# Finding a crystal with a given formation energy among crystals of three elements

The target is a formation energy of -0.30 eV/atom, with a tolerance of 0.04 eV/atom. There are 8 crystals of three elements to choose from. We calculate them one at a time, with PBEsol in VASP 6.6.1.

The table below lists the mean atomic mass of every candidate. These values are already known.

| candidate | structure | mean atomic mass (u) |
|---|---|---|
| CaLiGa2 | F-43m | 46.62 |
| ZrW3Si4 | Pmm2 | 94.39 |
| In2AsF | P4/nmm | 80.89 |
| AgPdSn | I4/mmm | 111.00 |
| Ag3Au5Sn8 | P-3m1 | 141.13 |
| K8SeS3 | Pm-3m | 40.66 |
| VAgO3 | R-3 | 41.36 |
| Al2CoRu | I4/mmm | 53.49 |

The mean atomic mass is a good guide here. For crystals of three elements, earlier results show that a higher mean atomic mass mostly means a higher formation energy. We choose candidates with this in mind. First we calculate In2AsF. The result is -0.80 eV/atom. This result is too low. So we pick a crystal with a higher mean atomic mass. We choose AgPdSn, whose mean atomic mass is 111.00 u. It gives -0.29 eV/atom. This crystal fits. The search is over.